The search concerns which of 15 crystals that contain oxygen has a band gap of 9.363 eV to within 0.100 eV. Candidates are evaluated one by one using G0W0@PBE in VASP. The crystal structures were not relaxed in these calculations but taken from a prior relaxation with PBEsol.

The candidates are listed below together with their known mean atomic masses.

```
candidate     structure  mean atomic mass (u)
LaAlGa2O6            R3                  40.1
Zr3TiO8           I-42m                  37.5
ZnCO3              R-3c                  25.1
BaNaSrClO6        F-43m                  37.9
TaNbIn2O8            P2                  52.6
Ba2ZrSnO6        P4/mmm                  58.1
BeO         zinc blende                  12.5
ZrHfTi2O8            P2                  41.1
TiSiSn2O8         I-4m2                  36.8
Mg3ZnO4            Cmmm                  25.3
Tl3SbO3             R3m                 111.8
Ba2ZrHfO6        P4/mmm                  64.0
ScTaO4               Pc                  48.3
Mg2ZnHg3O6         C2/m                  67.6
HfGeO4            I-4m2                  52.5
```

Candidates are selected on the basis that, for crystals that contain oxygen, earlier results mostly link a higher mean atomic mass with a smaller band gap.

The search begins with ZnCO3, for which a band gap of 6.182 eV is calculated. A lower mean atomic mass is sought next because the value is too low, and BeO, with a mean atomic mass of 12.5 u, gives 9.402 eV. The target of 9.363 eV is thus met by this crystal, and no further candidates were examined.